**Selecting among crystals that contain gallium by their band gaps**

I ask which of 9 crystals that contain gallium has a band gap of 1.47 eV, within 0.07 eV, and calculate the band gap one candidate at a time with HSE06 in VASP 6.6.1. All structures were relaxed with r2SCAN prior to the calculations reported here. For guidance, the table below gives the known mean atomic mass of each candidate.

| candidate | structure | mean atomic mass (u) |
|---|---|---|
| GaSiP | R3m | 42.9 |
| Hf3GaN2 | Immm | 105.5 |
| YGaIn2N4 | Pm | 55.5 |
| Al2Ga3InAs6 | Cm | 69.0 |
| AlGaInSbAs2 | C2 | 80.5 |
| GaIn2Sb3 | P3m1 | 110.8 |
| KGaSiO4 | P6_3 | 28.7 |
| Ga6SbAs5 | P3m1 | 76.2 |
| NbGaO2 | R-3m | 48.7 |

I guide the selection by a trend seen in earlier results for crystals that contain gallium: a higher mean atomic mass mostly comes with a smaller band gap.

1. The first candidate is YGaIn2N4, for which I obtain 1.74 eV.
2. Too high. A crystal with a higher mean atomic mass comes next, namely Ga6SbAs5 at 76.2 u, which gives 0.51 eV.
3. Drawing a straight line through the two most recent results, I place the target at a mean atomic mass of about 60.0 u. Among those left, Al2Ga3InAs6 (69.0 u) lies nearest and gives 1.45 eV.

I therefore take this crystal as the one I was looking for, since its result meets the target within the tolerance. In total I made three runs.